Finding the thickness of a film with (11-20) faces that gives ZnTe (P6_422) the wanted electron affinity

For ZnTe (P6_422), we search for the thickness of a film with (11-20) faces that gives an electron affinity of 4.086 eV within 0.020 eV, calculating each setting with PBEsol in the unnamed plane-wave code. Keep in mind that calculations are available only at 5, 7.1, 9.2 and 11.4 Å, so the answer has to be one of these settings.

Starting at 11.4 Å, we find 4.310 eV. Result of the first run, at an extreme setting: too high. Settings on one side are therefore excluded, and 7.1 Å is run next. It gives 4.083 eV. That is close enough to the target of 4.086 eV, and the search ends after two runs.